In search of the right thickness of a film with (11-20) faces: the electron affinity of Cd4As2S (P3m1)

Calculations with PBE, performed in SIESTA 5.4.2, are used to locate the thickness of a film with (11-20) faces at which Cd4As2S (P3m1) has an electron affinity of 3.2 eV, within 0.1 eV. Before these calculations, the structures were relaxed with a different method, PBEsol. Within this study, a crystal can be computed at 4.4, 6.7, 8.9 and 11.1 Å only.

A first calculation at 6.7 Å yields 3.9 eV. Because the value is above the target and its trend is not yet known, the next run is placed at 4.4 Å. It gives 3.2 eV. This meets the target within the tolerance, and two runs were needed in all.